Using PBEsol in VASP, we look for the biaxial strain in the (0001) plane that brings the mean nearest-neighbour distance of AcN (wurtzite) to 2.5312 Å, within 0.0010 Å. The set of possible runs is fixed: -0.75, 0, +0.75 and +1.5 %.

We start at 0 %, which gives 2.5179 Å.

The current value is too low. It is known that stretching a crystal usually moves its atoms apart, so +1.5 % is the sensible next step. The run at +1.5 % gives 2.5305 Å.

The run at +1.5 % gives 2.5305 Å, which meets the target, so the search ends here after two runs.